For 8 crystals of space group P3m1 that contain sulfur I look for a mean nearest-neighbour distance of 2.41 Å, allowing 0.01 Å. The mean nearest-neighbour distance is calculated in CP2K 2026.2 with LDA, one candidate after another. For every candidate I already have the mean atomic mass, as the following table shows.

```json
[
  {"candidate": "ZrSnTe2S2", "mean atomic mass (u)": 88.21},
  {"candidate": "Al8Te3Se3S2", "mean atomic mass (u)": 56.23},
  {"candidate": "In8Te3Se3S2", "mean atomic mass (u)": 100.15},
  {"candidate": "TiMoSeS3", "mean atomic mass (u)": 53.16},
  {"candidate": "Ge2Se3S", "mean atomic mass (u)": 69.04},
  {"candidate": "Ga8Te3Se3S2", "mean atomic mass (u)": 77.60},
  {"candidate": "Al6In2Te2Se3S3", "mean atomic mass (u)": 61.24},
  {"candidate": "ZrSnS4", "mean atomic mass (u)": 56.36}
]
```

In earlier results for crystals of space group P3m1 that contain sulfur, crystals with a higher mean atomic mass mostly had a larger mean nearest-neighbour distance. I rely on this when picking the next candidate.

For Al8Te3Se3S2, the first candidate, the result is 2.48 Å. That is too high, so I turn to a crystal with a lower mean atomic mass: TiMoSeS3, whose mean atomic mass is 53.16 u. It gives 2.41 Å. That meets the target: TiMoSeS3 gives 2.41 Å, after two runs in all.